The target is a volume per atom of 29.474 Å³ for SiGeSn2 (P3m1), within 0.060 Å³, and the setting to find is the biaxial strain in the (0001) plane. The runs used LAK in VASP 6.6.1. Runs are possible only at -0.75, 0, +0.75 and +1.5 %.

Starting at -0.75 % gives 29.057 Å³. The value so far is too low. Since stretching a crystal usually gives it more volume, the next run was +0.75 %, which gave 29.826 Å³. The last two runs give a linear estimate of about +0.06 %. The next run is at 0 %, the nearest setting, and gives 29.435 Å³. That is close enough to 29.474 Å³, so no further runs are needed.

All runs described above are listed below in the order they were made.

| strain (%) | volume per atom (Å³) |
|---|---|
| -0.75 | 29.057 |
| 0.75 | 29.826 |
| 0 | 29.435 |